Among 8 crystals of space group Cmcm, the search looks for one whose formation energy comes to -0.6441 eV/atom, give or take 0.0400 eV/atom, calculating candidates one by one with r2SCAN+D3(BJ) in VASP. Previous calculations supply the starting point here, namely the volume per atom of each candidate:

```
candidate,volume per atom (Å³)
CsAgO,29.384
AuC2N3,13.611
TiSe5,24.138
CuSe,19.234
LiBiSCl2,21.567
CuC2N3,12.711
CuBiSeCl2,22.637
ZrTe5,33.742
```

Past results for crystals of space group Cmcm suggest that a larger volume per atom mostly comes with a lower formation energy. The search leans on that tendency when picking candidates.

For CuSe, the first crystal tried, the result is -0.1640 eV/atom.

Being too high, the result points towards a larger volume per atom, so TiSe5 is tried next. Its volume per atom is 24.138 Å³, and it yields -0.6438 eV/atom.

That falls inside the tolerance, so this is the crystal the search set out to find.